# Selecting among crystals that contain niobium by density of states near the Fermi level

Which of the 12 crystals that contain niobium has a density of states near the Fermi level of 1.600 states/eV per atom? A result within 0.050 states/eV per atom is accepted, and the density of states near the Fermi level is obtained for each candidate separately from PBEsol calculations in VASP. For each candidate, the mean nearest-neighbour distance has been calculated previously. These values are collected in the table.

| candidate | mean nearest-neighbour distance (Å) |
|---|---|
| TaNbN2 (Imm2) | 2.2150 |
| NbO2 (I4_1/amd) | 2.0014 |
| TaNbSi (Fmmm) | 2.5928 |
| CaNb2PbO6 (Amm2) | 2.1290 |
| NbPt2 (Immm) | 2.7828 |
| Na2NbOsO6 (R-3) | 2.0474 |
| TaNbV4 (F-43m) | 2.6390 |
| TiNb (Cmmm) | 2.7982 |
| Zr2NbRuN4 (Cmmm) | 2.2128 |
| Nb2CuRu (P4mm) | 2.6463 |
| Zr2NbWC4 (C2/m) | 2.2278 |
| Ta3Nb3In2 (Pmm2) | 2.6778 |

Earlier results for crystals that contain niobium show a tendency for a larger mean nearest-neighbour distance to go with a higher density of states near the Fermi level, and this tendency guides the search.

For TaNbV4, taken first, the density of states near the Fermi level comes out as 1.508 states/eV per atom.

This is too low, so a crystal with a larger mean nearest-neighbour distance is taken next: Ta3Nb3In2, whose mean nearest-neighbour distance is 2.6778 Å. It gives 1.464 states/eV per atom.

The result for Ta3Nb3In2 has moved away from the target, contrary to the rule of thumb, so the mean nearest-neighbour distance is evidently not all that matters. The search is nevertheless continued. As the result is too low, NbPt2 is taken next, its mean nearest-neighbour distance of 2.7828 Å being larger. The calculation gives 0.529 states/eV per atom.

The outcome for NbPt2 moves away from the target, so the mean nearest-neighbour distance is seen to be an imperfect guide. The search is continued with the remaining candidates. Since the result falls short of the target, the next candidate should have a larger mean nearest-neighbour distance. TiNb is chosen (2.7982 Å), and 1.629 states/eV per atom is obtained.

Since the target of 1.600 states/eV per atom is met within the tolerance, this crystal is taken as the answer.